The task is to find, among 9 films with (11-20) faces, a crystal whose density of states near the Fermi level is 0.888 states/eV per atom to within 0.020 states/eV per atom. Each candidate is calculated separately using Quantum ESPRESSO with PBEsol. Here are the known values of the mean nearest-neighbour distance for the candidates, taken from earlier calculations.

```
candidate         crystal structure   film  mean nearest-neighbour distance (Å)
VGe2Sb(11-20)                   R3m  5.4 Å                                 2.51
Al3Rh(11-20)                  P-6m2  5.8 Å                                 2.51
Al4NiRu(11-20)                 R-3m  6.1 Å                                 2.43
TaW2C3(11-20)                 P-6m2  7.3 Å                                 2.11
LaRu3SiSb(11-20)              P-6m2  8.6 Å                                 2.57
MoP(11-20)                  WC type  9.6 Å                                 2.40
MoN(11-20)                  WC type  5.7 Å                                 2.07
Nb2CN(11-20)                  P-6m2  7.4 Å                                 2.13
NbSiC2(11-20)                   R3m  4.8 Å                                 1.89
```

Earlier results for films with (11-20) faces show that those with a larger mean nearest-neighbour distance mostly have a higher density of states near the Fermi level, and I used this to guide my choice.

1. The first candidate is LaRu3SiSb(11-20), with a density of states near the Fermi level of 1.070 states/eV per atom.
2. The value is above the target. I therefore chose MoP(11-20), with its smaller mean nearest-neighbour distance of 2.40 Å, and got 0.898 states/eV per atom.

This crystal is the one that matches the target of 0.888 states/eV per atom, so the search is complete.